The aim is to find the pressure that gives SiGeO4 (C2) a lattice parameter c of 7.91 Å, to within 0.04 Å. We run calculations with MACE-MPA-0 in MACE to find it. The runs are limited to 0, 3, 6 and 9 GPa.

The first run is at 0 GPa. It gives 8.67 Å. The result was too high, so the setting had to change. From physics, pressure usually shortens the lattice parameters. This points to 6 GPa, which gave 8.04 Å. The last change was in the right direction. It was not enough, so we go on to 9 GPa. This gives 7.91 Å. This is within the tolerance of the target, so the search ends.